At which biaxial strain in the (100) plane does the minimum direct gap of GaAsP2Se6 (P2_1) come to 0.515 eV, within 0.005 eV? We answer this with calculations using r2SCAN in GPAW 26.7.0. We take the crystal structures as relaxed with PBEsol and do not relax them again. The setup permits runs at -2, -1, 0, +1 and +2 %. No intermediate or further settings enter the calculation.

At 0 %, the first calculation yields 0.581 eV. We are above the target and do not yet know the direction, so we probe +1 %. The result is 0.627 eV. A linear estimate from the last two runs places the target near −1.4 %. We run at −1 %, the closest setting available, and obtain 0.529 eV. The value moves toward the target but falls short, so we go further, to −2 %, and obtain 0.503 eV. Neither −2 % nor −1 % gives a result within the tolerance, although the target of 0.515 eV lies between them and no setting exists in between. The closer of the two is −2 % with 0.503 eV. Drawing a straight line between both results, we estimate −1.5 %.